This search goes through 16 crystals that contain cadmium to find one with a longitudinal speed of sound of 2.814 km/s, within 0.090 km/s. The longitudinal speed of sound is calculated for one candidate at a time, using PET-OMat-S in UPET. The table below gives the mean atomic mass of each candidate, which is known beforehand.

\begin{tabular}{lr}
\hline
candidate & mean atomic mass (u) \\
\hline
MgZnCd2O4 (Amm2) & 47 \\
TaGaCd2P4 (Pmm2) & 75 \\
CdTe (zinc blende) & 120 \\
Mn2ZnCd (P4/mmm) & 72 \\
Cd2GePbAs4 (I-4) & 101 \\
BeCd2Se3 (Cc) & 78 \\
HgCdTe2 (P-4m2) & 142 \\
Mg4CdSe4S (Imm2) & 56 \\
CdAg2SiTe4 (Ama2) & 108 \\
CdSnSb2 (I-42d) & 119 \\
Mg3Zn3Cd2S8 (Cmm2) & 47 \\
Cd3SnTe2S2 (P4/mmm) & 97 \\
Zn2Cd9HgS12 (Cm) & 72 \\
MgCdW2O8 (P2) & 53 \\
Mg2Cd4Te3S3 (P3m1) & 81 \\
LiLaCdSb2 (Pmmm) & 100 \\
\hline
\end{tabular}

Earlier results for crystals that contain cadmium show that those with a higher mean atomic mass mostly have a lower longitudinal speed of sound. We use that to pick the next candidate.

The first candidate is CdTe, and its longitudinal speed of sound comes out as 3.055 km/s. To bring the value down, we choose a crystal with a higher mean atomic mass, namely HgCdTe2 (142 u). The result is 2.821 km/s. This crystal meets the target of 2.814 km/s within the tolerance, and the search ends.